Selection of a crystal with a given minimum optical phonon frequency from crystals of space group Cm

This search determines which of 12 crystals of space group Cm reaches a minimum optical phonon frequency of 67.9 cm⁻¹ within 4.0 cm⁻¹. The minimum optical phonon frequency is obtained with PBE in the unnamed plane-wave code, for one candidate per run. Values of bulk modulus for all candidates are available from earlier calculations and are given in the table.

```
candidate    bulk modulus (GPa)
GaAlN2                   183.27
In4As2PN                  60.59
In4SbAs2P                 46.85
YInB2N4                   83.86
Ga4SbAs2P                 58.44
Ga2In3As2P3               59.54
Zn4Te2SeS                 51.21
TaNb3As2P2               176.94
Al4SbAs2P                 64.52
Sc2AlInN4                192.69
GaIn5As6                  50.11
CdPb4Te2Se3               42.47
```

Selection rule, valid for crystals of space group Cm: a higher bulk modulus mostly indicates a higher minimum optical phonon frequency, according to earlier results. For GaAlN2, the first crystal calculated, the minimum optical phonon frequency comes out as 151.6 cm⁻¹. The value is too high. Al4SbAs2P, with its lower bulk modulus of 64.52 GPa, is calculated next and yields 63.4 cm⁻¹. Below target. Selecting a higher bulk modulus: YInB2N4, bulk modulus 83.86 GPa, result 69.0 cm⁻¹. The result agrees with the target of 67.9 cm⁻¹ within the tolerance. This crystal is therefore the one sought, found after three runs.